Using LDA in VASP 6.6.1, we search for the biaxial strain in the (0001) plane at which the density of Si3Ge5 (R3m) equals 4.261 g/cm³ within 0.020 g/cm³. The available settings are limited to -1.5, 0, +1.5 and +3 %.

At 0 %, the first run gives 4.375 g/cm³. So far the result is too high, and stretching a crystal usually lowers its density. The search therefore moves to +3 %, giving 4.172 g/cm³. A straight line through the last two runs reaches the target at about +1.7 %. The nearest available setting, +1.5 %, gives 4.272 g/cm³. This is close enough to the target, and the search ends after three runs.

Each run from this report appears below in the sequence in which it was made.

\begin{tabular}{lr}
\hline
strain (\%) & density (g/cm³) \\
\hline
0 & 4.375 \\
3 & 4.172 \\
1.5 & 4.272 \\
\hline
\end{tabular}